The target was a lattice parameter c of 10.447 Å for SiGe3Sn2 (P3m1), within 0.006 Å, reached by varying the share of Sn replaced by In. The calculations used MACE-MPA-0 in MACE. Runs were possible only at 0, 5.56, 12.5 and 25 %.

The search started at 25 %, which gave 10.459 Å. The search opened at an extreme setting. The value there exceeded the target, so the next run moved inward to 12.5 %, which yielded 10.431 Å. No setting met the tolerance. The target of 10.447 Å lay between the results for 12.5 % and 25 %, two neighbouring settings, but neither result came within the tolerance. The closest was 25 %, at 10.459 Å. A linear interpolation between the two results reached the target at about 19.6 %.